**Dependence of the volume per atom of TiW (CsCl type) on strain along [111] under uniaxial stress**

Target: volume per atom of TiW (CsCl type) equal to 15.687 Å³ (tolerance 0.005 Å³). Varied: strain along [111] under uniaxial stress. Method: SevenNet-0, SevenNet. The permitted settings are -2.4, -1.2, 0, +1.2 and +2.4 %. No other values can be requested.

At 0 %, the first calculation yields 15.722 Å³.

The current value is too high. Since stretching a crystal usually gives it more volume, the next setting is -2.4 %, which gives 15.676 Å³.

The target lies between the results at -2.4 % and 0 %. The next run, at -1.2 %, gives 15.688 Å³.

This is within the tolerance, and the search ends.

Interpolation between runs places exactly 15.687 Å³ at about -1.30 %.